### Target minimum direct gap for RbGeI3 (cubic perovskite): search over pressure

Calculations with PBE in ABINIT are used to determine the pressure at which the minimum direct gap of RbGeI3 (cubic perovskite) equals 0.387 eV, within 0.020 eV. Calculations are available only at the following settings: 0, 0.5, 1, 1.5 and 2 GPa.

Starting at 0.5 GPa, the calculation returns 0.480 eV. Being too high, and with the direction not yet known from one run, the result calls for a second run at 0 GPa. This gives 0.579 eV. A straight line through the last two runs reaches the target at about 0.97 GPa. The nearest available setting is 1 GPa, which gives 0.387 eV. The result agrees with the target of 0.387 eV within the tolerance, so no further runs were made.